We determine the pressure at which the lattice parameter c of Nb5MoB3C3 (P3m1) reaches 15.0919 Å, within 0.0060 Å, using PET-OMAD-S calculations in UPET 0.3.1. Calculations are available only at 0, 2.5, 5 and 7.5 GPa.

Starting at 0 GPa, we obtain 15.1360 Å.

It is known that pressure usually shortens the lattice parameters. As the result was too high, the search moved to 5 GPa and obtained 15.0535 Å.

Drawing a straight line through the last two results gives about 2.7 GPa for the target. At 2.5 GPa, the nearest setting available, the result is 15.0937 Å.

This value falls within the tolerance, and no further runs are needed.